**Searching crystals that contain magnesium for a target elastic constant C13**

Among 10 crystals that contain magnesium, I search for an elastic constant C13 of 35.1 GPa within 2.0 GPa, using PBEsol in VASP for one candidate after another. Earlier calculations provide the formation energy for each candidate, as follows.

| candidate | structure | formation energy (eV/atom) |
|---|---|---|
| MgTaPt2 | P4/mmm | -0.7562 |
| MgZnGeSnO6 | R3 | -1.9363 |
| MgZn2CdS4 | R3m | -0.8902 |
| MgHg3Se2S2 | R3m | -0.4621 |
| MgPbS2 | R-3m | -0.9648 |
| Mg3Zn2CdS6 | P3m1 | -1.0616 |
| MgCO3 | R-3c | -2.1442 |
| MgCd2AsP | P3m1 | -0.2188 |
| MgSnSe2 | P-6m2 | -0.6757 |
| Ca3MgO4 | P4/mmm | -2.9274 |

In earlier results for crystals that contain magnesium, the elastic constant C13 mostly falls as the formation energy rises, so a higher formation energy points to a lower elastic constant C13. I picked candidates on that basis. I start with MgPbS2, whose elastic constant C13 comes out at 50.1 GPa. That is too high, so I take a crystal with a higher formation energy next: MgHg3Se2S2, with -0.4621 eV/atom. It gives 38.6 GPa. The last two results, joined by a straight line, suggest a formation energy of about -0.3091 eV/atom. I take MgCd2AsP (-0.2188 eV/atom) as the nearest candidate left and get 36.3 GPa. This crystal meets the target of 35.1 GPa, which ends the search.